# In search of the right strain along [010] under uniaxial stress: the band gap of Al3GaP4 (Cm)

The aim here is to find the strain along [010] under uniaxial stress at which Al3GaP4 (Cm) attains a band gap of 2.14 eV, to within 0.02 eV. The answer comes from calculations with TASK, run in GPAW 26.7.0. All structures entered the calculations already relaxed, the relaxation having been done with PBEsol. Within this study, a crystal can be computed at 0, +1.2, +2.4 and +3.6 % only.

The search begins at +2.4 %, where the result is 2.33 eV.

This is too high, and a single run does not show which way to go, so a second run is made at +3.6 %. It gives 2.15 eV.

This meets the target within the tolerance, and two runs were needed in all.